Finding the pressure that gives PbTiO3 (cubic perovskite) its target mean nearest-neighbour distance

The question for PbTiO3 (cubic perovskite) is at which pressure its mean nearest-neighbour distance reaches 2.131 Å, within 0.003 Å. We are answering it with PBE calculations in VASP. For now, the set of settings we can run is limited to 0, 4, 8 and 16 GPa.

First up is the run at 0 GPa, which gives 2.149 Å. Our current value is too high, and pressure usually brings the atoms closer together. That tells us which side to search, so the next setting was 4 GPa, giving 2.133 Å. This meets the target of 2.131 Å within the tolerance, and the search is finished.